Among 10 crystals of four elements, the search looks for a density of 5.734 g/cm³, allowing 0.200 g/cm³. Each candidate is calculated separately with MACE-MPA-0+D3(BJ) in MACE.

For each candidate, the mean atomic mass is known in advance. The table lists it.

```
candidate	structure	mean atomic mass (u)
ZrHfPb2O6	Pmm2	78.0
Li2SnS2O	P1	35.5
K2LaLuTe4	C2/m	112.8
Al2Ag2SeS3	C2	55.6
W2TeSe2S	Cm	114.2
Sr2NbInO6	Fm-3m	47.9
AlGa5Sb2As4	P1	76.6
CsPH2O4	P2_1/m	28.7
LaScTa2O8	C2	56.1
AlGaCu2O4	R-3m	36.0
```

Earlier results for crystals of four elements show that those with a higher mean atomic mass mostly have a higher density. This guides the choice of candidates. Run 1: CsPH2O4, with a density of 3.250 g/cm³. Since the value is below the target, the search moves to a higher mean atomic mass. LaScTa2O8, at 56.1 u, yields 7.474 g/cm³. A straight line through the two latest results gives a mean atomic mass of about 44.8 u. Sr2NbInO6 comes nearest with 47.9 u, and its result is 5.697 g/cm³. With this result inside the tolerance, the crystal is identified and the search is complete after three runs.